# Finding the pressure that gives ZrTiPb2O6 (Pmm2) the wanted density

At what pressure does ZrTiPb2O6 (Pmm2) reach a density of 7.9 g/cm³, within 0.1 g/cm³? To find out, I run calculations with r2SCAN in VASP 6.6.1. The calculations can be set up at 0, 5, 10 and 15 GPa, and at no other settings.

The run at 15 GPa comes out at 8.6 g/cm³. So far the result is too high. It is known that pressure raises the density. That points to 10 GPa as the next setting, and it gives 8.4 g/cm³.

A straight line through the last two runs reaches the target at about -2.5 GPa. The nearest available setting is 0 GPa, which gives 7.8 g/cm³. The target of 7.9 g/cm³ is now met within the tolerance, so the search ends after three runs.

Below is the full list of these runs, in the order in which they were run.

| pressure (GPa) | density (g/cm³) |
|---|---|
| 15 | 8.6 |
| 10 | 8.4 |
| 0 | 7.8 |